A search over pressure for a given band gap in ZnPbS2 (P-6m2)

At what pressure does the band gap of ZnPbS2 (P-6m2) come to 0.83 eV, within 0.01 eV? Calculations with rev-vdW-DF2 in Quantum ESPRESSO will settle this. We should keep in mind that runs can only be made at the following settings: 0, 0.5, 1 and 1.5 GPa.

The first calculation is done at 0 GPa. It gives 0.90 eV. With the first run at one end of the range and its value too high, there is only one direction left to search. 0.5 GPa comes next and yields 0.86 eV.

A straight line through the last two runs reaches the target at about 0.88 GPa. The nearest available setting is 1 GPa, and it gives 0.84 eV. This is within the tolerance, and the search is complete after three runs.